Screening crystals of space group C2 for a given band gap

Question: which of 10 crystals of space group C2 reaches a band gap of 0.840 eV, within 0.200 eV? Candidates are taken one by one and calculated with r2SCAN in VASP. These values rest on structures relaxed earlier with PBEsol.

The table below gives the known mean atomic mass of each candidate.

| candidate | mean atomic mass (u) |
|---|---|
| HfSi3O8 | 32.56 |
| Ge2SnO6 | 40.00 |
| TiVSi2Ge2 | 50.04 |
| ScInCu2W4O16 | 53.26 |
| Cd2Pb2Sb3P | 129.43 |
| Al2Ga2CdHgTe8 | 109.09 |
| Si4Sn | 46.21 |
| TiTaSi2Ge2 | 71.71 |
| TiNbSi2Ge2 | 57.03 |
| LaYTaNbO8 | 52.47 |

The choice is guided by a trend seen earlier for crystals of space group C2. Those with a higher mean atomic mass mostly show a smaller band gap.

Candidate 1 is TiNbSi2Ge2. The calculation gives 0.000 eV.

Since the value lies below the target, we take Si4Sn, whose mean atomic mass is lower at 46.21 u. Its result is 0.706 eV.

That matches the target 0.840 eV within the tolerance, and the search ends after two runs.